To find the share of Zn replaced by Cd at which Mg3Zn5S8 (Pm) has an effective hole mass of 0.476 mₑ (within 0.005 mₑ), calculations were run with LDA using VASP 6.6.1. The settings covered by the runs are 20, 60, 80 and 100 %. No other settings can be checked with this data.

A first run is made at 100 %. It gives 0.451 mₑ.
The first run used a setting at one end of the available range, and its value came out too low. Only settings on one side of it remain, so the next run uses 60 %. It gives 0.478 mₑ.
The result is within the tolerance, so the search stops here.
If one interpolates between the runs, a value of exactly 0.476 mₑ corresponds to about 63.0 %.